**Finding the share of Sr replaced by La that gives SrCa (CsCl type) a set lattice parameter a**

Target: a lattice parameter a of 4.28 Å for SrCa (CsCl type), within 0.01 Å. Calculations with PBE in SIESTA 5.4.2 search over share of Sr replaced by La. The search is limited to runs at 0, 25, 50, 75 and 100 %.

A first calculation at 25 % yields 4.43 Å.
Too high so far. With a single run the direction is unknown, so 0 % is tried next: 4.51 Å.
On a straight line through the last two points, the target lies at about 72 %. A run at the nearest setting, 75 %, gives 4.32 Å.
A straight line through the last two runs reaches the target at about 91 %. The nearest available setting, 100 %, gives 4.27 Å.
That is close enough to 4.28 Å, within tolerance, so no further run is made.